For FeCoNiPd (Pmmm), the in-plane stress should reach -3.71 GPa, give or take 0.60 GPa. The setting varied is the biaxial strain in the (100) plane, and each run uses EAM in LAMMPS. Runs are available only at the following settings: -3, -1.5, +1.5 and +3 %.

A first run at +1.5 % yields 1.61 GPa. The value so far is too high. Since more stretching needs more tensile stress, the next setting to try is -1.5 %, and it gives -2.33 GPa.

A straight line through the last two runs reaches the target at about -2.6 %. The nearest available setting is -3 %, which gives -5.35 GPa. The search ends without a match. Settings -3 % and -1.5 % are neighbours, and the target of -3.71 GPa falls between their results, yet both miss the tolerance. The nearer one is -1.5 %, which gives -2.33 GPa. Drawing a straight line between the two results puts -3.71 GPa at roughly -2.2 %.